Using VASP with PBE, we search for the biaxial strain in the (001) plane at which the volume per atom of Fe5Ni2 (C2/m) equals 11.36 Å³, allowing 0.04 Å³. Runs can be performed at -2.4, -1.2, 0, +1.2 and +2.4 %, but not at any intermediate setting.

A first run at 0 % gives 11.53 Å³. The value we have is too high, and stretching a crystal usually gives it more volume. This places the next run at -2.4 %, which returns 11.15 Å³. Fitting a straight line to the last two runs gives about -1.1 %. Running at -1.2 %, the nearest setting, yields 11.35 Å³. The result falls within the tolerance, and no further runs are needed.